The aim of this part of the work was to locate the strain along [11-20] under uniaxial stress for which the uniaxial stress of BN (R3m) equals -17.204 GPa within a tolerance of 2.000 GPa. The calculations were carried out with GFN1-xTB in tblite. Since runs are possible only at -2, -1, +1 and +2 %, the answer is restricted to these values.

An initial calculation at -1 % yields -7.865 GPa. It is known that more stretching needs more tensile stress. As the current result was too high, this pointed to -2 % as the next setting, and the run there gave -16.075 GPa. This value lies within the tolerance, so the search was complete after two runs.